The goal is a minimum optical phonon frequency of 170.19 cm⁻¹ for MgZnO2 (P-4m2), give or take 1.00 cm⁻¹. The question is what biaxial strain in the (001) plane gets there. We use PBE calculations in VASP to find out. Runs were possible at a fixed set of settings only. These were -2, -1, 0, +1 and +2 %.

The first run is at 0 %. It gives 181.36 cm⁻¹. The result is above the target. We need a second point to learn the direction. At -1 %, we get 175.95 cm⁻¹.

Draw a straight line through the last two points. It reaches the target near -2.1 %. At -2 %, the nearest option, the result is 170.34 cm⁻¹. The target is reached, and the search ends after three runs.